### Finding the pressure that gives TiSnPb2O6 (Pmm2) a chosen lattice parameter a

The lattice parameter a of TiSnPb2O6 (Pmm2) depends on the pressure. We look for the pressure that gives 3.989 Å, within 0.002 Å. For this we run PBEsol calculations in SIESTA. The calculations can be done only at 0, 2, 4, 6 and 8 GPa.

The first setting tried is 0 GPa. It yields 4.014 Å.

The last result was too high. The next step follows from the fact that pressure usually shortens the lattice parameters. We therefore try 4 GPa. The run gives 3.988 Å.

The tolerance is met. The search took two runs in total.